The question here is the biaxial strain in the (111) plane at which BP (zinc blende) attains a minimum direct gap of 3.96 eV, within 0.03 eV, and it is answered by calculations with HSE06 in Quantum ESPRESSO 7.5. All structures had first been relaxed with r2SCAN. Runs could be performed at -3.6, -2.4, -1.2 and 0 % and at no other settings.

The first run, at 0 %, gives 4.36 eV.

With the first run placed at the extreme end of the range and its result too high, the search could only move in one direction. -1.2 % was therefore tried next, giving 4.17 eV.

The last two runs, joined by a straight line, point to about -2.5 %. The closest available setting, -2.4 %, gives 3.95 eV.

Since this is within the tolerance of the target value, the search was complete after three runs.

Listed below, in order of execution, are all the runs discussed so far.

<table>
<tr><th>strain (%)</th><th>minimum direct gap (eV)</th></tr>
<tr><td>0</td><td>4.36</td></tr>
<tr><td>-1.2</td><td>4.17</td></tr>
<tr><td>-2.4</td><td>3.95</td></tr>
</table>